Determination of the strain along [010] under uniaxial stress that gives Mn5FeSn2 (Amm2) a specified transverse strain

At which strain along [010] under uniaxial stress does the transverse strain of Mn5FeSn2 (Amm2) come to 0.49 %, within 0.07 %? Calculations with PET-OMat-S, performed in UPET 0.3.1, are used to answer this. Only the following settings can be evaluated: -2, -1, +1 and +2 %.

The starting point is -2 %. The result there is 0.64 %. At this stage the result is too high. It is known that a crystal that is stretched in one direction usually shrinks across it. The search therefore moves to +1 %, where the value is -0.26 %. As the runs at -2 % and +1 % bracket the target, -1 % is tried next. It gives 0.31 %. Although the results for -2 % and -1 % enclose the target of 0.49 %, neither lies within the tolerance, and no setting between them is available. The closest result is 0.64 %, obtained with -2 %. A linear estimate puts the required setting at about -1.5 %.